Setting the minimum direct gap of TeH2O4 (P2_12_12_1) by biaxial strain in the (001) plane

At which biaxial strain in the (001) plane does the minimum direct gap of TeH2O4 (P2_12_12_1) come to 2.34 eV, within 0.01 eV? Calculations with SCAN in VASP answer this. Before these calculations, all structures had been relaxed with r2SCAN+D3(BJ). Runs are available only at the following settings: -2.25, -1.5, -0.75 and 0 %.

The search starts at 0 %, which gives 2.24 eV. The first run used an end setting of the range and the result was too low. Only settings on one side remain. The next run uses −0.75 %, which gives 2.28 eV. The last step went in the right direction but not far enough. The next run is at −1.5 %, further on. It gives 2.31 eV. The last two runs, joined by a straight line, give an estimate of about −2.25 %. The next run is at −2.25 %, the nearest setting available, and gives 2.33 eV. The target of 2.34 eV is met within tolerance, and the search stops here.